**Matching a required maximum zone-centre phonon frequency without LO shift within a set of crystals that contain manganese**

The search is for a crystal among 14 crystals that contain manganese whose maximum zone-centre phonon frequency without LO shift is 267.8 cm⁻¹ within 20.0 cm⁻¹. Calculations with PBE in SIESTA are done for one candidate at a time.

Earlier calculations provide mean nearest-neighbour distance for all candidates, as summarised below.

| candidate | structure | mean nearest-neighbour distance (Å) |
|---|---|---|
| MnNi | CsCl type | 2.5319 |
| MnWO4 | Cmmm | 1.9602 |
| TiMnO4 | Cmmm | 1.9192 |
| MnNi | P4/mmm | 2.5312 |
| MnAuSi | half-Heusler | 2.6064 |
| MnO | rock salt | 2.2352 |
| CaMnSb2 | I4/mmm | 2.9768 |
| MnPt3 | Cu3Au type | 2.7796 |
| MnHgSi | half-Heusler | 2.7069 |
| MnAl | CsCl type | 2.5580 |
| MnHgS2 | P-4m2 | 2.4582 |
| MnSe | rock salt | 2.7326 |
| CaMn2AsP | P3m1 | 2.5040 |
| MnFePd2 | P4/mmm | 2.7020 |

For crystals that contain manganese, earlier results show that a larger mean nearest-neighbour distance mostly goes with a lower maximum zone-centre phonon frequency without LO shift. This was used to guide the choice.

MnSe was calculated first and gives 124.4 cm⁻¹. This is too low, so a crystal with a smaller mean nearest-neighbour distance is taken next: CaMn2AsP, with a mean nearest-neighbour distance of 2.5040 Å. It gives 340.1 cm⁻¹. A straight line through the last two results puts the target at a mean nearest-neighbour distance of about 2.5806 Å. Of the remaining candidates, MnAl comes nearest (2.5580 Å), and it gives 333.7 cm⁻¹. Too high a value is obtained, so the search moves to a larger mean nearest-neighbour distance. MnFePd2, at 2.7020 Å, gives 249.4 cm⁻¹. This crystal is thus the one that was sought, found after four runs.